# Setting biaxial strain in the (100) plane so that W4TeSe7 (Cm) has the wanted volume per atom

Question: at which biaxial strain in the (100) plane does the volume per atom of W4TeSe7 (Cm) reach 20.6 Å³, within 0.1 Å³? Answered with PET-OMat-S+D3(BJ) calculations in UPET 0.3.1. The available settings are -2.4, -1.2, 0, +1.2 and +2.4 %, and no runs can be made at other values.

Initial setting +1.2 % gives 21.0 Å³. The last result is too high, and stretching a crystal usually gives it more volume. The next run therefore uses 0 % and gives 20.6 Å³. This is within the tolerance, so the search ends.